At what strain along [001] under uniaxial stress does the band gap of Hf4Si2GeSnO16 (P-4m2) come to 3.76 eV, within 0.01 eV? This is answered by calculations with PBEsol, carried out in GPAW 26.7.0. Calculations exist at -1.6, -0.8, 0, +0.8 and +1.6 %. Settings in between were not run.

At 0 %, the first calculation gives 3.70 eV. The value is below the target, and a single run does not show the direction to take. A second run at +1.6 % gives 3.52 eV.

Following a straight line through the two most recent runs, the target would be met at roughly -0.53 %. At -0.8 %, the nearest setting, the result is 3.76 eV. This is within the tolerance, and the search ends after three runs.

All runs from this section appear in the table that follows, listed in the order they were made.

```
strain (%),band gap (eV)
0,3.70
1.6,3.52
-0.8,3.76
```